Strain along [001] under uniaxial stress as a control on the uniaxial stress of RuO2 (rutile)

Calculations with PET-MAD-S 1.6 in UPET 0.3.1 serve to locate the strain along [001] under uniaxial stress at which RuO2 (rutile) reaches a uniaxial stress of −2.815 GPa, within 0.400 GPa. Only the settings -1, -0.5, +0.5 and +1 % were available for the runs.

A first run is made at −1 % and gives −3.735 GPa.

The value so far is too low. Since more stretching needs more tensile stress, the next setting is −0.5 %, which gives −1.785 GPa.

The search ends without a match. Settings −1 % and −0.5 % are neighbours and their results bracket −2.815 GPa, yet both fall outside the tolerance. Of the two, −1 % comes closest at −3.735 GPa. Linear interpolation puts the target at about −0.76 %.